Sought here is the strain along the line at right angles to a shortest lattice vector under uniaxial stress at which PtSnSe2S2 (single layer) attains a minimum direct gap of 1.342 eV, within 0.004 eV, as calculated with PBEsol in GPAW. At present, runs can be set up at 0, +0.5, +1 and +2 % only.

A first run at +2 % results in 1.298 eV.

Because the opening run already used the outermost setting and came out too low, the search could move in one direction only. The next run used +1 %, with the result 1.343 eV. This lies within the tolerance, and the search ends here.